### Finding the thickness of a film with (10-10) faces at which CdTe (wurtzite) reaches a set band gap

Question: which thickness of a film with (10-10) faces gives CdTe (wurtzite) a band gap of 1.256 eV, within 0.030 eV? It is answered by runs with PBEsol in GPAW. At settings other than 4, 7.9, 11.9 and 15.8 Å, no runs are possible.

At 7.9 Å, the first run gives 1.400 eV. Too high so far. A second run at 4 Å, needed to see the direction, gives 1.778 eV. Wrong direction: the value moved away from the target, so 15.8 Å is tried on the other side and gives 1.133 eV. The runs at 7.9 Å and 15.8 Å bracket the target. A run at 11.9 Å, between them, gives 1.248 eV. Here the result meets the target of 1.256 eV within the tolerance, and the search is finished.